## Searching crystals that contain boron for a given estimated Vickers hardness

Among 11 crystals that contain boron, the goal is an estimated Vickers hardness of 18.85 GPa, within 0.50 GPa. Candidates are calculated individually with PET-MAD-S 1.6 using UPET. The bulk modulus values below come from earlier calculations, one for each candidate.

```
candidate          bulk modulus (GPa)
InB2Sb3 (Imm2)                   74.0
InBAsP (R3m)                     74.9
Al2Ga3In2BP8 (Pm)                81.2
Al3B2As3P2 (R3m)                 91.2
GaB2P3 (I-4m2)                  135.0
In2BSb2As (Pm)                   56.7
B6AsP5 (Cm)                     165.3
AlB2As3 (I-4m2)                  98.8
GaB5P6 (P31m)                   152.1
InBSbP (R3m)                     77.1
Al2GaBSb4 (Cm)                   60.1
```

For crystals that contain boron, earlier results show that those with a higher bulk modulus mostly have a higher estimated Vickers hardness. That helps decide which candidate to try next.

For the first calculation I took In2BSb2As. The result is 4.10 GPa.

The value is below the target. A crystal with a higher bulk modulus is needed, so I took GaB5P6 (bulk modulus of 152.1 GPa), and it gives 18.96 GPa.

That is within tolerance, so this crystal is the answer to the search.